Which of 11 crystals that contain tellurium has a density of 8.20 g/cm³, within 0.10 g/cm³? The density is calculated for one candidate at a time with PET-OMAD-S in UPET 0.3.1.

Each candidate's mean atomic mass, known beforehand, is given in the table below.

```
candidate           mean atomic mass (u)
Pb4TeSeS2 (Pm)                    137.44
Pb2TeSe (Pmma)                    155.24
Ca4TeSe3 (Pm-3m)                   65.60
GeBi2Te3Se (Imm2)                 136.05
Sn4TeSe3 (Pm-3m)                  104.92
GaAgTe2 (I-42d)                   108.20
La4Te3S (Pm-3m)                   121.31
Zn6Te3SeS2 (P-4m2)                 76.51
Sn4TeSeS2 (Pm)                     93.19
Sn4PbTe5 (I4/mmm)                 132.00
ZnCuAgSnTe4 (I-4)                 108.24
```

Among crystals that contain tellurium, a higher mean atomic mass has mostly gone with a higher density in earlier results, and the choice is guided by this.

1. The first calculation, for Zn6Te3SeS2, yields 5.31 g/cm³.
2. The value lies below the target, so Pb4TeSeS2, whose mean atomic mass of 137.44 u is higher, is calculated next, giving 7.85 g/cm³.
3. The straight line through the two most recent results meets the target at a mean atomic mass of about 145.84 u. Nearest of the rest is Pb2TeSe, at 155.24 u, with a result of 8.19 g/cm³.

That result is within the tolerance, and this crystal is therefore the one sought.